The question here is at which biaxial strain in the (0001) plane the density of Zn2HgTe2Se (P3m1) reaches 6.756 g/cm³, within 0.020 g/cm³. We answer it with PBEsol calculations in VASP 6.6.1. We can run the calculation at -3.6, -2.4, -1.2 and 0 %, and at no other setting.

The first run, at -1.2 %, gives 6.645 g/cm³. The result so far is too low, and stretching a crystal usually lowers its density. On that basis the search continues with -2.4 %, which returns 6.749 g/cm³. Since this is within the tolerance, we stop here.